To identify a crystal with a transverse speed of sound of 3.99 km/s (tolerance 0.09 km/s) among 14 crystals that contain arsenic, candidates were calculated sequentially with PET-OMat-S+D3(BJ) in UPET.

Values of mean nearest-neighbour distance for each candidate, from earlier calculations, are listed below.

| candidate | structure | mean nearest-neighbour distance (Å) |
|---|---|---|
| Al5Ga3Sb7As | P1 | 2.60 |
| B4AsP3 | R3m | 1.96 |
| Ga4InAs4P | I-4 | 2.44 |
| Al4AsP3 | R3m | 2.37 |
| In5AsP4 | I-4 | 2.56 |
| AlAs | zinc blende | 2.46 |
| Al6SbAs3P2 | Cm | 2.42 |
| BaCa2AsP | P4mm | 2.85 |
| GaAs | zinc blende | 2.46 |
| GaAlAs2 | P-4m2 | 2.46 |
| In4CuAgAs2Te4 | C222 | 2.62 |
| In6As5N | P31m | 2.45 |
| Ga3AlAs4 | P-43m | 2.46 |
| Ga2In2Sb2AsP | Pm | 2.51 |

Earlier results show that transverse speeds of sound of crystals that contain arsenic mostly fall as their mean nearest-neighbour distances rise. The choice of candidates follows this.

The search starts with Ga4InAs4P, which gives 2.67 km/s. Since the value is below the target, Al4AsP3 is chosen next for its smaller mean nearest-neighbour distance of 2.37 Å. It yields 4.03 km/s. This crystal is the one sought, and the search ends.